Calculations with PET-MAD-S 1.6 in UPET are used to find at which pressure the lattice parameter c of TiS2 (rutile) comes to 3.339 Å, within 0.003 Å. Calculations can be done at 0, 2, 4 and 6 GPa only.

First run: 0 GPa, giving 3.407 Å.

The value so far is too high. Since pressure usually shortens the lattice parameters, the next setting is 2 GPa. It gives 3.385 Å.

From a straight line through the last two points, the target lies at about 6.2 GPa. The run at 6 GPa gives 3.337 Å.

The target is met within the tolerance, and the search is complete.